Among 11 crystals of three elements, I searched for one with a density within 0.20 g/cm³ of 4.59 g/cm³, calculating the candidates one at a time with PBEsol in the unnamed plane-wave code.

I already had the mean atomic mass for each candidate, as given below.

| candidate | mean atomic mass (u) |
|---|---|
| AgInTe2 (C2/m) | 119.47 |
| BiPO4 (Cmcm) | 50.66 |
| Lu3InN4 (I4/mmm) | 86.97 |
| Nb2GaC (P6_3/mmc) | 66.89 |
| Tl2GeTe (I-42d) | 152.25 |
| TiWO4 (Cmmm) | 49.28 |
| TiGeO4 (P6_3mc) | 30.75 |
| MgWN2 (P6_3/mmc) | 59.04 |
| Cu3Ag3Sn2 (P-6m2) | 93.96 |
| Co3NiSi8 (C2/m) | 38.35 |
| Cd8Cu3Pt (Pm-3m) | 107.08 |

For crystals of three elements, earlier results indicate that a higher mean atomic mass mostly goes with a higher density, and I chose the candidates with this in mind. My first calculation was for BiPO4. The result is 6.31 g/cm³. The result lies above the target, so the next candidate was TiGeO4, with a lower mean atomic mass of 30.75 u. Its result is 2.26 g/cm³. A straight line through the last two results puts the target at a mean atomic mass of about 42.20 u. Of the remaining candidates, Co3NiSi8 comes closest (38.35 u), and it gives 5.07 g/cm³. After three runs, the search ends without a match. From the results so far and the rule that guided the search, I expected the wanted crystal to have a mean atomic mass between 30.75 u and 38.35 u, but none of the untried candidates falls in that range. The closest result was that of Co3NiSi8, at 5.07 g/cm³.